Finding the pressure that gives Al2Cu3Rh3 (R-3m) a chosen mean nearest-neighbour distance

For Al2Cu3Rh3 (R-3m), we search for the pressure that brings the mean nearest-neighbour distance to 2.5304 Å, accepting any result within 0.0005 Å. All runs use PBE in VASP. Runs are available at 0, 2, 4 and 8 GPa and at no other settings.

The first run, at 0 GPa, gives 2.5314 Å.

The value obtained so far is too high. Since pressure usually brings the atoms closer together, the next run uses 4 GPa, which gives 2.5250 Å.

Between 0 GPa and 4 GPa the result crosses the target, so the next run is at 2 GPa. It gives 2.5288 Å.

The search ends without a match. The target of 2.5304 Å falls between the results of 0 GPa and 2 GPa, which are adjacent among the available settings, yet neither comes within the tolerance. Of the two, 0 GPa is closer, at 2.5314 Å, and linear interpolation puts the target near 0.8 GPa.